**A target elastic constant C12 among crystals of space group R3m that contain carbon**

Which of 9 crystals of space group R3m that contain carbon has an elastic constant C12 of 175 GPa, within 3 GPa? I calculate the elastic constant C12 with PET-MAD-S 1.6 in UPET, one candidate at a time.

For each candidate, the volume per atom is known from earlier calculations and is given here.

| candidate | volume per atom (Å³) |
|---|---|
| VInC2 | 13.9 |
| VGaC2 | 12.0 |
| VTlC2 | 14.6 |
| TiRuCN | 10.3 |
| Ti4WC2N3 | 9.9 |
| NbWC | 13.2 |
| TiTa2NbC4 | 10.9 |
| Ga2CS | 16.0 |
| ZrNb3WC5 | 11.4 |

Earlier results on crystals of space group R3m that contain carbon link a larger volume per atom to a lower elastic constant C12 in most cases, and I rely on that when picking candidates.

For Ga2CS, the first crystal I calculate, the result is 61 GPa. Too low, so the next candidate should have a smaller volume per atom. I pick TiRuCN, with 10.3 Å³, which gives 173 GPa. The result for TiRuCN, 173 GPa, lies within the tolerance, so I stop here.